Our target is a strain normal to the plane of 1.533 % for Al3GaO6 (Cm), within 0.200 %. We vary the biaxial strain in the (100) plane and calculate each setting with PET-MAD-S 1.6 in UPET. We restrict the search to -2, -1, +1 and +2 %, since the setup allows runs at these settings only.

We start at −1 % and get 1.102 %.

The result so far is too low. Since a crystal that is stretched in a plane usually gets thinner across it, the search moves to −2 %, which gives 2.201 %. Neither −2 % nor −1 % reaches the tolerance, although 1.533 % lies between their results. The search therefore stops with −1 % as the nearest setting, giving 1.102 %, and estimates by a straight line that the target falls at about −1.4 %.